**Finding the biaxial strain in the (0001) plane that gives MoTe3O12 (R-3) a chosen minimum direct gap**

We want to find the biaxial strain in the (0001) plane at which MoTe3O12 (R-3) has a minimum direct gap of 3.30 eV, give or take 0.01 eV. To get there we run HSE06@PBE calculations in GPAW. The crystal structures were relaxed beforehand with PBE, and these calculations start from those structures. Keep in mind that runs are possible only at -0.5, 0, +0.5 and +1 %, and at no other setting.

First we try +1 %. The result is 3.09 eV. Starting at the edge of the available settings gave a value below what we want. Nothing lies past that edge, so the search can only continue inward, with +0.5 %. That run gives 3.16 eV.

A straight line through the last two runs reaches the target at about -0.50 %. The nearest setting we can use is -0.5 %, and it gives 3.30 eV. Close enough, so no further runs are needed.